The task: find among 9 crystals that contain scandium one whose transverse speed of sound is 3.85 km/s, within 0.09 km/s. I worked through the candidates one at a time with SevenNet-0 in SevenNet 0.13.0.

Here is the mean nearest-neighbour distance of each candidate, as found in earlier calculations.

| candidate | structure | mean nearest-neighbour distance (Å) |
|---|---|---|
| ScInO3 | R-3c | 2.0733 |
| Sc2GaInSe6 | R3 | 2.6562 |
| ScAlGa2O6 | R3 | 1.9368 |
| Sc3In2N5 | R-3m | 2.2734 |
| ScFeO3 | R-3 | 2.0229 |
| ScAs | rock salt | 2.7468 |
| ScNi2Ge2 | I4/mmm | 2.4700 |
| ScGaIn2O6 | R3 | 2.0665 |
| MgSc4ZnN4F4 | F-43m | 2.0720 |

In earlier results for crystals that contain scandium, a larger mean nearest-neighbour distance is mostly paired with a lower transverse speed of sound. I used that pattern to decide which candidate to try. I began with ScGaIn2O6 and got 3.12 km/s. Since the value is too low, I chose ScAlGa2O6, with a mean nearest-neighbour distance of 1.9368 Å, which is smaller. The result is 4.04 km/s. A straight line through the last two results puts the target at a mean nearest-neighbour distance of about 1.9636 Å. Of the remaining candidates, ScFeO3 comes nearest (2.0229 Å), and it gives 4.00 km/s. After three runs, the search ends without a match. Going by the results so far and the rule I used to steer the search, the crystal I was after should have a mean nearest-neighbour distance between 2.0229 Å and 2.0665 Å. Yet none of the candidates I had not tried falls in that range. The closest I came was ScFeO3, at 4.00 km/s.